Sought is a crystal among 12 crystals of space group R3 that contain oxygen whose band gap lies within 0.1 eV of 0.6 eV. Calculations use vdW-DF in SIESTA, one candidate after another. The crystal structures were relaxed beforehand with another method, PBEsol. For all candidates, the mean atomic mass is given below:

```
candidate    mean atomic mass (u)
ScAl2Ga5O12                    32
ScAl3O6                        22
Li2TaNbO6                      38
Li2TaVO6                       34
NaLiTa2O6                      49
ScAlGaInO6                     35
NaLiBi2O6                      54
Li2TaSbO6                      41
Al3GaO6                        25
YAl2Ga5O12                     34
NaLiNb2O6                      31
LaAl2Ga5O12                    37
```

To choose the next candidate, use the trend seen earlier for crystals of space group R3 that contain oxygen: those with a higher mean atomic mass mostly have a smaller band gap.

First comes Li2TaSbO6. Its band gap is 3.1 eV. Since the value is too high, the search moves to a higher mean atomic mass. The choice is NaLiBi2O6 (54 u), which gives 0.6 eV. That matches the target of 0.6 eV, and the search stops after two runs.